Finding the strain along [1-100] under uniaxial stress at which YSc3Ga3In2N9 (P31m) reaches the wanted band gap

We look for the strain along [1-100] under uniaxial stress at which YSc3Ga3In2N9 (P31m) has a band gap of 1.74 eV, within 0.01 eV. All runs use PBEsol in VASP 6.6.1. The available settings are limited to -3, -2, -1 and 0 %.

The first result, at 0 %, is 1.79 eV. Since the first run, at an extreme setting, came out too high, settings on only one side are left. Next: -2 %, giving 1.74 eV. The target, 1.74 eV, is met within tolerance. Search complete.